The task is to find the biaxial strain in the (100) plane at which the volume per atom of Ge2BiSbTeSe4 (Cm) reaches 28.43 Å³, within 0.05 Å³. Each run is a PBE calculation in GPAW. Only the settings -3.6, -2.4, -1.2 and 0 % are supported for runs.

A first calculation at 0 % gives 29.46 Å³. -2.4 % is chosen next because the value is too high and stretching a crystal usually gives it more volume. The calculation returns 28.59 Å³. Not far enough yet, so the search continues in the same direction to -3.6 %, which gives 28.33 Å³. Between -3.6 % and -2.4 % the result passes the target of 28.43 Å³, but both values stay outside the tolerance and no further setting is available. The best result is 28.33 Å³, at -3.6 %. A straight line through the two results reaches the target at about -3.1 %.